# Identifying which of the crystals that contain copper meets a set maximum instantaneous d-shell moment

Among 15 crystals that contain copper, a crystal with a maximum instantaneous d-shell moment of 1.642 μB, within 0.100 μB, was sought. Candidates were calculated one after another using PBEsol+DMFT in w2dynamics. Structural relaxation had been done earlier with PBEsol, and those structures were used as input. The DMFT results are for the paramagnetic state at 600 K.

For each candidate, maximum lasting d-shell moment was available from earlier calculations and is shown here.

```
candidate        structure  max. lasting moment of a d shell (μB)
CuS            zinc blende                                    0.0
MnCu2SnS4              I-4                                    4.4
MnInCu4             P6_3mc                                    3.7
MnCu5                 Cmmm                                    3.5
VCuO2             P6_3/mmc                                    0.7
GdYCuO4               Cmcm                                    0.2
LiCuIr2O6               R3                                    0.9
Cd5CuO6               P31m                                    0.9
Co5Cu3                R-3m                                    1.0
CoNi4Cu3O8            R-3m                                    1.6
Nd2CuO4             I4/mmm                                    0.2
Co3Ni2Cu3             P2/m                                    1.2
CuO              rock salt                                    0.9
NiCu                 P-6m2                                    0.3
Ba2MnCu2Se2O2       I4/mmm                                    4.7
```

Among crystals that contain copper, a larger maximum lasting d-shell moment had mostly gone with a larger maximum instantaneous d-shell moment in earlier results, and the choice was guided by this. The first candidate was CuO, with a maximum instantaneous d-shell moment of 0.962 μB. The result was below the target, so the next candidate had a larger maximum lasting d-shell moment. This was CoNi4Cu3O8 (1.6 μB), which gave 1.762 μB. The last two results, joined by a straight line, suggested a maximum lasting d-shell moment of about 1.5 μB. The next run was therefore for Co3Ni2Cu3, at 1.2 μB, and gave 1.706 μB. Its result lay close enough to the target of 1.642 μB, so this was the crystal that was looked for.